Calculations with PBEsol in SIESTA 5.4.2 serve to find the biaxial strain in the (001) plane at which the minimum direct gap of K2NaGaAs2 (Ibam) equals 1.015 eV within 0.006 eV. No settings other than -3, -2, -1 and 0 % were accessible to the calculations.

The initial run at 0 % yields 0.927 eV.

The first run, at the extreme end of the available settings, gives a value below the target, so only the settings on one side remain. The next is −2 %, which gives 1.016 eV.

The search thus ends after two runs, the target of 1.015 eV being met within the tolerance.

By interpolation between the runs, the setting for exactly 1.015 eV is about −1.98 %.